HSE06 calculations in VASP are used to find the share of In replaced by Al at which YSc2In2N5 (C2/m) has a band gap of 2.5 eV, to within 0.1 eV. Before the calculations, each structure was relaxed using r2SCAN. Only the settings 0, 25, 50, 75 and 100 % are open for runs.

The first run, at 75 %, gives 2.1 eV. Below target. To find the direction, a second run at 100 %: 1.9 eV.

Drawing a straight line through the last two results gives about 25 %. 25 % is the nearest setting and yields 2.3 eV. Still short of the target. Going further, to 0 %, gives 2.5 eV. That lies close enough to the target of 2.5 eV, and the search stops here after four runs.

All runs described above are listed below in the order in which they were made.

```
share replaced (%)  band gap (eV)
75                            2.1
100                           1.9
25                            2.3
0                             2.5
```